At what biaxial strain in its plane does the band gap of GeBi2Te4 (single layer) reach 0.550 eV, within 0.010 eV? We answer this with PBE calculations in FLEUR MaX-R8.1. The calculations start from structures that had been relaxed with PBEsol. Runs are limited to -1, 0, +1 and +2 %, and no intermediate settings are available.

A first calculation is made at 0 % and gives 0.472 eV. The value falls short of the target. Since one run alone does not indicate the direction, we try +1 % next and obtain 0.368 eV. The last two results define a straight line that meets the target at about -0.8 %. At -1 %, the nearest setting available, the value is 0.553 eV. This agrees with the target of 0.550 eV within the tolerance, and the search ends after three runs.